The aim here is to identify, among 15 crystals of space group P3m1 that contain phosphorus, a crystal whose maximum zone-centre phonon frequency without LO shift equals 318.9 cm⁻¹ within 10.0 cm⁻¹. Candidates are calculated one after another with GFN1-xTB in tblite 0.8.0.

Previous calculations supply the following values of the bulk modulus for the candidates.

| candidate | bulk modulus (GPa) |
|---|---|
| In4AsP3 | 63.70 |
| Al5GaAs3P3 | 67.37 |
| Al3BAs2P2 | 82.02 |
| AlIn5P6 | 67.78 |
| Ga5InAs3P3 | 65.21 |
| Ga3In3AsP5 | 67.30 |
| Al2GaP3 | 65.93 |
| Al3AsP2 | 69.44 |
| GaInAsP | 64.46 |
| Al6SbP5 | 70.61 |
| AlB5As2P4 | 128.21 |
| In3AsP2 | 62.29 |
| GaAlP2 | 68.70 |
| Ga3As2P | 60.69 |
| In4As3P | 56.43 |

The choice is guided by a trend in earlier results for crystals of space group P3m1 that contain phosphorus: those with a higher bulk modulus mostly show a higher maximum zone-centre phonon frequency without LO shift.

For AlIn5P6, the first candidate, the calculation yields 374.0 cm⁻¹. Since the value exceeds the target, the next candidate should have a lower bulk modulus. The choice falls on In3AsP2 (62.29 GPa), which gives 337.0 cm⁻¹. Drawing a straight line through the two most recent results, the target corresponds to a bulk modulus of approximately 59.60 GPa. The closest remaining candidate is Ga3As2P, at 60.69 GPa, which gives 311.8 cm⁻¹. With this value, the crystal meets the target of 318.9 cm⁻¹ and the search is complete after three runs.